Selection of a crystal with a chosen minimum direct gap from crystals that contain niobium

The search concerns 9 crystals that contain niobium. The aim is to find one with a minimum direct gap of 1.997 eV ± 0.100 eV, calculating the candidates one at a time with HSE06@PBE in GPAW 26.7.0. All structures had been relaxed with PBE+D3(BJ) before these calculations. Listed below is the mean atomic mass, already available, for each candidate.

```
candidate         mean atomic mass (u)
LuNbP2I2 (Pm)                    97.27
Nb2BiSbCl16 (C2)                 54.19
TaNbMo2O11 (R3m)                 42.78
Nb2O5 (Pbam)                     37.97
Nb2O5 (Pmmn)                     37.97
NaLiNb2Br12 (Pc)                 73.41
Nb2O5 (C2/c)                     37.97
NbIBrO (C2)                      78.93
NbAsO4 (Pmn2_1)                  38.64
```

Among crystals that contain niobium, a higher mean atomic mass has mostly gone with a smaller minimum direct gap in earlier results. The choice of candidates follows this.

The calculation for NaLiNb2Br12, the first candidate, yields 2.832 eV. Since the value is too high, the search moves to a higher mean atomic mass. LuNbP2I2, with 97.27 u, gives 1.967 eV. The target was 1.997 eV. This crystal meets it within the tolerance, so the search stops here.